Question: at which strain along [110] under uniaxial stress does the uniaxial stress of BeSe (zinc blende) reach 1.73 GPa, within 0.30 GPa? Calculations with GFN1-xTB in tblite are used to answer it. Runs are available only at -2, -1, +1 and +2 %.

A first calculation at +2 % returns 3.26 GPa. At this stage the value is too high. Given that more stretching needs more tensile stress, -1 % is the setting to try. It returns -1.76 GPa. From the last two points, a linear estimate places the target at about +1.1 %. The run at +1 %, the closest setting, returns 1.67 GPa. The result meets the target (1.73 GPa) within tolerance. Search complete.

Run log, in chronological order:

```
strain (%),uniaxial stress (GPa)
2,3.26
-1,-1.76
1,1.67
```